This search looks among 11 crystals of the Cu3Au type for one whose lattice parameter a is 4.0057 Å within 0.0300 Å, calculating candidates one by one with r2SCAN+rVV10 in VASP. Each candidate's mean atomic mass, already known, appears in the table below.

```
candidate  mean atomic mass (u)
Ni3Pt                      92.8
MnFe3                      55.6
PdRh3                     103.8
ZrPt3                     169.1
ScPt3                     157.5
ZrHg3                     173.2
Pd3Rh                     105.5
NbZn3                      72.3
Mn3Si                      48.2
Al3Ag                      47.2
YTl3                      175.5
```

Among crystals of the Cu3Au type, a higher mean atomic mass has mostly gone with a larger lattice parameter a in earlier results, which helped direct the search.

The first calculation, for Pd3Rh, yields 3.8713 Å. Since the result lies below the target, we turn to a crystal with a higher mean atomic mass, namely ScPt3 (157.5 u), which yields 3.9723 Å. From the last two results, a linear estimate suggests a mean atomic mass of about 174.7 u. Among the remaining crystals, YTl3 (175.5 u) lies nearest and gives 4.7059 Å. Following a linear estimate of about 158.3 u for the mean atomic mass, we choose ZrPt3, the closest remaining candidate at 169.1 u, and obtain 4.0151 Å. This crystal therefore meets the target of 4.0057 Å, which completes the search after four runs.